## Data on crystals that contain molybdenum: selection by formation energy

Sought: a crystal among 11 crystals that contain molybdenum whose formation energy is -2.6175 eV/atom, within 0.0900 eV/atom. The formation energy is obtained with PBE in VASP 6.6.1, for one candidate at a time. The following table lists the candidates together with their mean nearest-neighbour distance, taken from earlier calculations.

```
candidate,mean nearest-neighbour distance (Å)
Ta4NbMoC2N4 (P3m1),2.2172
Cs2TlMoF6 (Fm-3m),2.4011
TiNbMo2 (Heusler),2.7678
CoMo2S4 (C2/m),2.3323
Pt2RuMo3Si3 (P3m1),2.5131
TiNiWMoGe8 (Pm),2.5741
Ta3Mo3C4 (P3m1),2.1614
BaSr3Ca2Mo2O12 (P-4m2),2.1603
ZrHfW2Mo2 (Imm2),2.8400
NbV2MoS8 (Pmmm),2.3519
W2MoN3 (P-6m2),2.1770
```

A trend known from earlier results for crystals that contain molybdenum was used: a larger mean nearest-neighbour distance mostly goes with a higher formation energy.

CoMo2S4 is calculated first. A formation energy of -0.6220 eV/atom is obtained.

Since the value is too high, a candidate with a smaller mean nearest-neighbour distance is chosen. BaSr3Ca2Mo2O12 (2.1603 Å) gives -2.6643 eV/atom.

The target -2.6175 eV/atom is thereby met, so this crystal was taken as the one looked for.